## The strain along [001] under uniaxial stress that gives ZnSiN2 (Pna2_1) a chosen volume per atom

This search looks for the strain along [001] under uniaxial stress that brings the volume per atom of ZnSiN2 (Pna2_1) to 10.107 Å³. A deviation of up to 0.009 Å³ is accepted. All runs use PBEsol in VASP 6.6.1. Only the settings -3, -2, -1 and 0 % were available for the runs.

At 0 %, the calculation yields 10.280 Å³. The result so far is too high. It is known that stretching a crystal usually gives it more volume. The next run therefore uses −1 %. It gives 10.220 Å³. By a linear estimate, the target lies at roughly −2.9 %. The run is made at −3 %, the nearest available setting. It returns 10.107 Å³. The tolerance is met, and the search stops after three runs.

The runs described above are summarised here in the order in which they were performed.

| strain (%) | volume per atom (Å³) |
|---|---|
| 0 | 10.280 |
| −1 | 10.220 |
| −3 | 10.107 |